This section determines the uniaxial strain along x for which the volume per atom of Y (hcp) is 33.62 Å³ within 0.06 Å³. All runs use PBE in the unnamed plane-wave code. Runs are available at -3, -2.5, -2, -1.5, -1, -0.5, 0, +0.5, +1, +1.5, +2, +2.5 and +3 % and at no intermediate or further settings.

The run at +0.5 % is the first and gives 33.11 Å³.
So far the result is too low. From physics, stretching a crystal usually gives it more volume. Accordingly, +3 % was run next, and it gave 33.93 Å³.
A linear estimate based on the last two runs gives +2.05 %. This is rounded to the nearest available setting, +2 %, which gives 33.60 Å³.
The result is within the tolerance, which ends the search. In total, three runs were needed.